Finding the strain along [001] under uniaxial stress at which NaSr2SiI (P4mm) reaches a wanted transverse strain

For NaSr2SiI (P4mm), we ask which strain along [001] under uniaxial stress gives a transverse strain of -0.042 %, with a tolerance of 0.007 %, and answer it with PBEsol runs in VASP. Runs can be performed at -2, -1, +1 and +2 %, but not at any intermediate setting.

A first run at -1 % gives 0.037 %.

The value we have is too high, and a crystal that is stretched in one direction usually shrinks across it. This places the next run at +1 %, which returns -0.038 %.

That result meets the target of -0.042 % within the tolerance, and we stop after two runs.